Which of 8 crystals of space group Pmmm that contain ruthenium has a Young's modulus of 235 GPa, within 8 GPa? The Young's modulus is calculated with PBEsol in VASP, one candidate at a time. The table below lists the formation energy for each candidate, taken from earlier calculations.

| candidate | formation energy (eV/atom) |
|---|---|
| Co3Ni2Ru | 0.09 |
| TiTaPtRu | -0.58 |
| Al4NiPtIrRu | -0.84 |
| Ru3W | 0.07 |
| CoIrRuW | -0.16 |
| NbCoIrRu | -0.34 |
| CoNiRu2 | 0.16 |
| Al4NiPt2Ru | -0.85 |

We can be guided by a trend seen before in crystals of space group Pmmm that contain ruthenium: those with a higher formation energy mostly have a higher Young's modulus.

Starting with Ru3W, we find a Young's modulus of 434 GPa. This is too high, so we turn to a crystal with a lower formation energy: TiTaPtRu, with -0.58 eV/atom. It gives 231 GPa. The result fits the target of 235 GPa, so this is the crystal we wanted. In all, the search took two runs.